# Crystals that contain molybdenum: screening by band gap

The aim is to find, among 11 crystals that contain molybdenum, one with a band gap of 1.445 eV (tolerance 0.020 eV). Candidates are calculated one by one using G0W0@PBE in VASP. Structures were taken as relaxed with r2SCAN+D3(BJ) prior to the calculations reported here. Known values of mean atomic mass for all candidates:

| candidate | structure | mean atomic mass (u) |
|---|---|---|
| WMoSe2S2 | Pm | 83.64 |
| WMoSeS3 | P3m1 | 75.82 |
| Mo2TeSe2S | Pm | 84.92 |
| W2MoS6 | P3m1 | 72.89 |
| W3MoTe2SeS5 | Pm | 95.16 |
| W3MoTe2Se6 | Pm | 114.71 |
| W3MoTe4S4 | Pm | 107.18 |
| W3MoTe2Se5S | Pm | 110.80 |
| W3MoTe3SeS4 | Pm | 103.12 |
| W3MoTeSe3S4 | Pm | 95.02 |
| MoTeSe | P6_3mc | 100.84 |

Among crystals that contain molybdenum, a higher mean atomic mass has mostly gone with a smaller band gap in earlier results. The search used this as a guide.

W3MoTeSe3S4 is calculated first and gives 1.093 eV. To bring the value up, a candidate with a lower mean atomic mass is needed. W2MoS6, whose mean atomic mass is 72.89 u, gives 1.435 eV. As this is close enough to the target of 1.445 eV, no further crystals were examined.